## Screening of crystals of space group P4_2/mnm for a target formation energy

For 13 crystals of space group P4_2/mnm, the formation energy is computed one by one with PBE using VASP 6.6.1, until a value of −0.50 eV/atom within 0.06 eV/atom is found. The volume per atom of each candidate is known from earlier calculations and is listed in the following table.

\begin{tabular}{lr}
\hline
candidate & volume per atom (Å³) \\
\hline
Er2FeB2 & 15.8 \\
TmFe4Ge2 & 14.0 \\
Ni5W6Mo4 & 14.2 \\
NdCr4P2 & 14.7 \\
HfMnInNi2 & 15.7 \\
YFe4As2 & 14.4 \\
MgSb2O6 & 11.6 \\
HoMn4P2 & 12.9 \\
Cr2TeO6 & 10.7 \\
PrNi4Ge2 & 14.8 \\
TbV4Ge2 & 16.7 \\
Ga3Co & 15.9 \\
CoRu4W2Mo8 & 15.0 \\
\hline
\end{tabular}

Earlier results for crystals of space group P4_2/mnm show that a larger volume per atom mostly goes with a higher formation energy. This is used to guide the choice of candidates.

Starting with HfMnInNi2, the result is −0.19 eV/atom. Too high a value calls for a smaller volume per atom, and NdCr4P2, with 14.7 Å³, is calculated next, yielding −0.49 eV/atom. The search is ended here, since this crystal is the one sought. It was found after two runs.